The task was to find which of 10 crystals that contain lead had a volume per atom of 24.28 Å³, within 0.90 Å³. The volume per atom was calculated with r2SCAN+D3(BJ) in VASP 6.6.1 for one candidate at a time. The following table lists the candidates with their mean atomic mass, which did not need to be calculated.

| candidate | mean atomic mass (u) |
|---|---|
| PbO (Pbcm) | 112 |
| Ge2SnPb3P6 (P31m) | 89 |
| CsPbBrCl2 (P4/mmm) | 98 |
| PbBr4 (P-43m) | 105 |
| Sr2PbO4 (Pbam) | 64 |
| SrPbBr4 (P4/nmm) | 102 |
| GePbP2 (P3m1) | 85 |
| Ba2PbO4 (I4/mmm) | 78 |
| PbF4 (I4/mmm) | 57 |
| PbI2 (P6_3mc) | 154 |

For crystals that contain lead, earlier results had shown that a higher mean atomic mass mostly went with a larger volume per atom. The next candidate was chosen with this in mind.

The search began with GePbP2. Its volume per atom came out as 27.16 Å³. The value was too high. The next candidate therefore had a lower mean atomic mass: Sr2PbO4, with 64 u, which gave 15.60 Å³. A straight line through the last two results put the target at a mean atomic mass of about 80 u. Of the remaining candidates, Ba2PbO4 came closest, with 78 u, and it gave 17.61 Å³. In total, three runs were made. Judging from the results and the rule used for the search, the mean atomic mass of the wanted crystal was expected to lie between 78 u and 85 u. None of the remaining candidates had a mean atomic mass in this range, so the search ended there. The closest value had been 27.16 Å³, obtained for GePbP2.